Screening crystals that contain molybdenum for a target volume per atom

Among 12 crystals that contain molybdenum, one with a volume per atom of 18.3 Å³, within 0.1 Å³, is sought. Calculations use MACE-MPA-0+D3(BJ) in MACE, one candidate per run. Each candidate's mean atomic mass is known in advance:

```
candidate         mean atomic mass (u)
Mo3SeS5 (Cm)                        59
MoSeS (P3m1)                        69
W3MoSeS7 (P3m1)                     79
W3MoSe8 (Pmm2)                     107
Mo2SeS3 (Pmn2_1)                    61
WMo3Se3S5 (P3m1)                    72
WMoTeS3 (Imm2)                      84
W4MoS10 (Cm)                        77
WMoS4 (Pm)                          68
WMoTe4 (P-6m2)                     132
WMo3Se4S4 (P3m1)                    76
Mo2Se3S (Pmn2_1)                    77
```

Earlier results for crystals that contain molybdenum mostly pair a higher mean atomic mass with a larger volume per atom. The next candidate is chosen on that basis.

The first candidate is W4MoS10, with a volume per atom of 17.6 Å³. The result is below target. Next is WMoTeS3, with a higher mean atomic mass of 84 u, giving 19.5 Å³. From a straight line through the last two points, the target lies at a mean atomic mass of roughly 80 u. W3MoSeS7, with 79 u, comes closest and gives 18.2 Å³. That meets the target within the tolerance. This crystal is the one sought, and the search ends here.